Among 10 crystals that contain lithium, we look for a minimum direct gap of 1.458 eV, within 0.100 eV. One candidate at a time, r2SCAN calculations in VASP give the minimum direct gap. We relax the crystal structures with PBEsol before these calculations.

The table lists the mean atomic mass of each candidate, which is already known.

| candidate | mean atomic mass (u) |
|---|---|
| LiAgCl2 (R3m) | 46.43 |
| LiPb2BiO6 (R3) | 72.63 |
| LiLaSn2O6 (I-42m) | 47.93 |
| Li2MgGeO4 (C2/m) | 21.85 |
| Rb2LiBiCl6 (P4/mmm) | 59.96 |
| NaLiS2 (C2/m) | 23.51 |
| NaLiTa2O6 (R32) | 48.78 |
| NaLiAl2O4 (C222_1) | 18.49 |
| LiScNbAlO6 (Pm) | 26.78 |
| LiInO2 (P6_3/mmc) | 38.44 |

Among crystals that contain lithium, a higher mean atomic mass mostly goes with a smaller minimum direct gap, according to earlier results. This guides which candidate we try. The first candidate is LiAgCl2, and its minimum direct gap comes out as 2.766 eV. This is too high, so we move to a crystal with a higher mean atomic mass: LiPb2BiO6, with 72.63 u. It gives 1.403 eV. This is the crystal we look for, and no further candidates are needed.